Matching a target surface energy within a set of films with (11-20) faces

Among 15 films with (11-20) faces, we look for a surface energy of 0.9 J/m². A deviation of up to 0.1 J/m² is accepted. Candidates are calculated one by one with PBE, using GPAW 26.7.0. We already know the mean nearest-neighbour distance of every candidate from earlier calculations. Here they are.

\begin{tabular}{lrrr}
\hline
candidate & crystal structure & film & mean nearest-neighbour distance (Å) \\
\hline
GaAlSb2(11-20) & R3m & 4.4 Å & 2.64 \\
CrTe(11-20) & NiAs type & 8.3 Å & 2.76 \\
Al2AsP(11-20) & P3m1 & 7.9 Å & 2.37 \\
Al3AsP2(11-20) & P3m1 & 5.9 Å & 2.38 \\
WSiC2(11-20) & P3m1 & 9.3 Å & 1.91 \\
FePd(11-20) & R-3m & 8.1 Å & 2.57 \\
SrAlGe(11-20) & P-6m2 & 10.8 Å & 2.80 \\
CdCu2Sn(11-20) & P-6m2 & 8.4 Å & 2.58 \\
Ca2N(11-20) & R-3m & 5.4 Å & 2.25 \\
TaFeN2(11-20) & P-6m2 & 7.4 Å & 2.04 \\
Li2MgGe2Sn(11-20) & R3m & 6.8 Å & 2.71 \\
In2SbP(11-20) & R-3m & 4.0 Å & 2.64 \\
TiNiSi4(11-20) & R-3m & 7.3 Å & 2.35 \\
CoCu(11-20) & R-3m & 6.2 Å & 2.41 \\
HfSi(11-20) & NiAs type & 3.7 Å & 2.63 \\
\hline
\end{tabular}

In films with (11-20) faces, mean nearest-neighbour distance and surface energy mostly move in opposite directions: a larger mean nearest-neighbour distance goes with a lower surface energy. Earlier results show this, and we use it here.

The first candidate is Al2AsP(11-20). Its surface energy comes out at 0.7 J/m². The result is below the target. Next: a crystal with a smaller mean nearest-neighbour distance, namely Ca2N(11-20) (2.25 Å). Result: 0.9 J/m². So this is the crystal we were looking for.